# Finding the pressure that gives InCu3PdBi (P-6m2) a set lattice parameter c

The task: find the pressure that gives InCu3PdBi (P-6m2) a lattice parameter c of 5.536 Å, within 0.009 Å. We calculate with r2SCAN in VASP 6.6.1. Our data set gives results at 0, 2, 4 and 8 GPa only.

The first run, at 0 GPa, gives 5.637 Å. Here pressure usually shortens the lattice parameters. Our result is too high, so 2 GPa is the sensible next step. It yields 5.582 Å. We draw a straight line through the last two results. It hits the target near 3.7 GPa. We run at 4 GPa, the closest setting, and get 5.532 Å. This lies within the tolerance of the target, so the search ends.